The minimum direct gap of SiO2 (C222_1) is to be brought to 5.586 eV, within 0.004 eV, by varying the strain along [010] under uniaxial stress. Each run is a PBEsol calculation in the unnamed plane-wave code. Only the settings 0, +1.5, +3 and +4.5 % are available for runs.

The first run, at 0 %, gives 5.616 eV.

The value from the first run, taken at an end of the range, is too high. This leaves the settings on one side only, and +3 % comes next, giving 5.569 eV.

Drawing a straight line through the last two results puts the target near +1.9 %. The run at +1.5 %, the nearest setting, gives 5.589 eV.

That is within the tolerance. The search stops here, after three runs.